Determination of the biaxial strain in the (100) plane required for a given refractive index of PbTiO3 (P4mm)

For PbTiO3 (P4mm), the biaxial strain in the (100) plane is sought at which the refractive index equals 2.704 within a tolerance of 0.004. The calculations use LDA in VASP. At settings other than 0, +1.2, +2.4 and +3.6 %, no runs could be done.

A first run is made at 0 %. It gives 2.758. The first run was made at one end of the available range of settings, and its value was too high. Only settings on one side therefore remain, and the next run, at +2.4 %, gives 2.701. Since this value satisfies the tolerance, the search terminates after two runs. The interpolated setting for exactly 2.704 is about +2.27 %.